Adjustment of share of Se replaced by S to reach a target lattice parameter b in WMoSe4 (single layer)

Calculations with r2SCAN in VASP are used to find the share of Se replaced by S at which the lattice parameter b of WMoSe4 (single layer) comes to 5.52 Å, to within 0.01 Å. Calculations are available only at 0, 25, 50, 75 and 100 %.

A first calculation at 50 % yields 5.62 Å.

The value lies above the target, but with only one point the direction in which to proceed is undetermined. A run at 100 % gives 5.52 Å.

This satisfies the tolerance. The search therefore ends, having required two runs in total.